I tried to determine the pressure at which CO2 (Pa-3) reaches a minimum direct gap of 7.5 eV, allowing a deviation of 0.1 eV. All runs were done with LAK in VASP. All structures were taken from an earlier relaxation with HSE06+D3. My calculations are limited to the settings 0, 1.5, 3 and 6 GPa.

At 0 GPa, where I began, the value came out as 7.1 eV.

I began with the extreme setting, but the value it gave was too low. All remaining settings lay on one side of it. With 1.5 GPa I obtained 7.3 eV.

A linear estimate from the last two runs put the target at about 3.0 GPa. I could not use that value exactly, so I ran 3 GPa instead and obtained 7.5 eV.

The result is within the tolerance, which ended the search after three runs.